**Pressure and the lattice parameter b of Li2HfPbSe4 (Pmm2): locating a target value**

The task is to find the pressure at which Li2HfPbSe4 (Pmm2) has a lattice parameter b of 5.3860 Å. A deviation of 0.0020 Å is allowed. Each run is a calculation with LDA, done in SIESTA 5.4.2. A calculation is possible at 0, 1, 2 and 3 GPa, but at no other setting.

Start with 3 GPa. The calculation returns 5.3819 Å. We have a value that is too low. It is known that pressure usually shortens the lattice parameters. This points to 1 GPa as the next setting. That run gives 5.3956 Å. Fit a straight line to the last two points. The target falls at about 2.4 GPa. So the next run is at 2 GPa. It gives 5.3903 Å. The settings 2 GPa and 3 GPa are neighbours. The target 5.3860 Å lies between their results, but neither result is within the tolerance. The closest is 3 GPa, with 5.3819 Å. A straight line between the two results reaches the target at about 2.5 GPa.